### Matching a chosen ionisation energy within a set of films with (11-20) faces

Which of these 11 films with (11-20) faces reaches an ionisation energy of 6.7 eV, to within 0.1 eV? To find out, we run HSE06 calculations in VASP 6.6.1, one crystal after another. The structures used here were relaxed beforehand with PBEsol.

The table below lists the band gap of each candidate, taken from earlier calculations.

| candidate | crystal structure | film | band gap (eV) |
|---|---|---|---|
| AlN(11-20) | wurtzite | 9.3 Å | 4.24 |
| ZnS(11-20) | wurtzite | 3.8 Å | 4.32 |
| B3BiSbAs(11-20) | P3m1 | 3.7 Å | 1.71 |
| CdPbTe2(11-20) | R-3m | 8.8 Å | 1.12 |
| AlP(11-20) | wurtzite | 5.8 Å | 2.01 |
| Cd2Si2SbP3(11-20) | – | 8 Å, Sb at the surface | 0.96 |
| PbTe(11-20) | – | 11 Å, Pb at the surface | 0.17 |
| HgS(11-20) | wurtzite | 8.3 Å | 1.81 |
| Ge(11-20) | P6_3/mmc | 10.0 Å, H-capped | 1.72 |
| NaS(11-20) | P6_3/mmc | 8.9 Å | 2.57 |
| CdHgTeSe(11-20) | R3m | 6.7 Å | 1.68 |

Earlier results for films with (11-20) faces show that those with a larger band gap mostly have a higher ionisation energy. This guides which candidate to try next. First up is B3BiSbAs(11-20). The calculation gives an ionisation energy of 5.4 eV. That is too low, so we move to a crystal with a larger band gap: AlN(11-20), at 4.24 eV. It gives 6.7 eV. Since the value is within the tolerance, this is the crystal the search was meant to find.